Our target is a minimum direct gap of 1.43 eV for Mg2CdSn5O8 (Pm), within 0.01 eV, and the setting to vary is the pressure. Each run is an HSEsol calculation in VASP. Before any of these values were calculated, the structures were relaxed using r2SCAN+D3(BJ). Only certain settings are open to the calculations here, namely 0, 2, 4 and 6 GPa.

The first run, at 0 GPa, gives 1.65 eV. The search began at an extreme setting, and the result came out too high. That leaves settings on one side only. Trying 4 GPa next gives 1.46 eV. The change was in the right direction, though too small. Pushing on to 6 GPa gives 1.43 eV. Close enough to the target of 1.43 eV, that result ends the search.